We searched 10 films that contain lead for one with an ionisation energy of 4.91 eV, to within 0.10 eV. Candidates were calculated one after the other with HSE06@PBE in GPAW. All structures were taken from an earlier relaxation with PBEsol.

For each candidate, the band gap is already known from earlier calculations, as listed below.

```
candidate,crystal structure,film,band gap (eV)
Pb2SeS(100),P4/nmm,4.3 Å,2.244
PbF2(010),Pnma,7.7 Å,5.703
PbCl2(010),Pnma,4.5 Å,4.134
Ba3Pb2S5(110),–,"11 Å, Pb at the surface",1.289
Sn2PbO3(010),P2_1/m,3.9 Å,2.287
CaPbF4(010),P2_1/m,5.6 Å,5.985
PbClF(100),P4/nmm,6.1 Å,4.341
Pb5SeS4(010),Immm,8.9 Å,1.329
Pb2Bi2Te5(010),Cm,12.7 Å,1.371
PbS(001),rock salt,8.8 Å,1.404
```

In earlier results for films that contain lead, the band gap and the ionisation energy mostly rise together, so that a larger band gap goes with a higher ionisation energy. We use this to pick candidates. For the first candidate, Pb5SeS4(010), the calculation yields an ionisation energy of 4.67 eV. This is too low, so the next candidate should have a larger band gap. We chose PbS(001), with a band gap of 1.404 eV, which gives 4.69 eV. Since the result is too low, we moved to a larger band gap and calculated Pb2SeS(100) (2.244 eV), obtaining 5.26 eV. The search did not yield a suitable crystal for the target of 4.91 eV. Based on the values obtained and the rule used to choose candidates, such a crystal should have a band gap between 1.404 eV and 2.244 eV. There is no untried candidate in this range. The nearest value was that of PbS(001), 4.69 eV.